## Density across crystals of two elements: a targeted search

This experiment searches 13 crystals of two elements for a density of 3.152 g/cm³, with a tolerance of 0.200 g/cm³. The density of each candidate is obtained separately with r2SCAN+rVV10 in the unnamed plane-wave code. Below is the known mean atomic mass of every candidate.

| candidate | structure | mean atomic mass (u) |
|---|---|---|
| RhW | P4/mmm | 143.38 |
| ZrC | WC type | 51.62 |
| NiGe | CsCl type | 65.66 |
| Cu3Ge | P6_3/mmc | 65.82 |
| Nb2O5 | Pmmn | 37.97 |
| AlN | wurtzite | 20.49 |
| SiC | zinc blende | 20.05 |
| Mg3Sc | Cu3Au type | 29.47 |
| SnS | Cmcm | 75.38 |
| ZrTe2 | Pa-3 | 115.47 |
| VSi2 | Cmcm | 35.70 |
| MoS2 | R3m | 53.36 |
| MnI2 | C2/m | 102.91 |

The choice is guided by earlier results for crystals of two elements: in most of them, a higher mean atomic mass is accompanied by a higher density.

First to be calculated is Nb2O5, with 4.527 g/cm³.

Above target. Next: AlN, lower mean atomic mass (20.49 u). Result: 3.282 g/cm³.

The result matches the target of 3.152 g/cm³, so this crystal is the one looked for, found after two runs.